Matching a required change in volume per atom within a set of platinum-doped crystals that contain copper

The search is for a crystal among 12 platinum-doped crystals that contain copper whose change in volume per atom is 0.373 % within 0.070 %. Calculations with PBE in VASP 6.6.1 are done for one candidate at a time. The following table lists the previously calculated distance to the site's neighbours of each candidate.

| candidate | crystal structure | defect | mean distance to neighbours (Å) |
|---|---|---|---|
| In4CuAg | I422 | Pt-doped, cell of 24 atoms | 2.848 |
| Al2NiCu | P4/mmm | Pt-doped, cell of 32 atoms | 2.768 |
| Cu | fcc | Pt-doped, cell of 27 atoms | 2.611 |
| Na3CuO2 | R-3c | Pt-doped, cell of 24 atoms | 1.948 |
| AlNiCu | P3m1 | Pt-doped, cell of 27 atoms | 2.656 |
| SrCaCu2Sb2 | P-3m1 | Pt-doped, cell of 24 atoms | 2.663 |
| Al4CuIr | R-3m | Pt-doped, cell of 24 atoms | 2.568 |
| Hf2CuSb3 | P-4m2 | Pt-doped, cell of 24 atoms | 2.878 |
| Cu4SnAs10 | R3m | Pt-doped, cell of 30 atoms | 2.403 |
| NiCu | WC type | Pt-doped, cell of 36 atoms | 2.577 |
| TiAl4Cu | I-4m2 | Pt-doped, cell of 24 atoms | 2.793 |
| Al4CuRh | I422 | Pt-doped, cell of 24 atoms | 2.606 |

Earlier results for platinum-doped crystals that contain copper indicate that those with a larger distance to the site's neighbours mostly have a smaller change in volume per atom, and the choice was guided by this.

The first candidate is Pt-doped In4CuAg, for which a change in volume per atom of −1.430 % is obtained.

As the result is below the target, Pt-doped Cu4SnAs10 was chosen next for its smaller distance to the site's neighbours (2.403 Å). This gives 2.039 %.

The linear estimate based on the last two points gives a distance to the site's neighbours of about 2.617 Å. Among the candidates not yet calculated, Pt-doped Cu is closest at 2.611 Å. It gives 1.441 %.

As the result is above the target, Pt-doped TiAl4Cu was chosen next for its larger distance to the site's neighbours (2.793 Å). This gives 0.343 %.

This crystal is thus the one that was sought, found after four runs.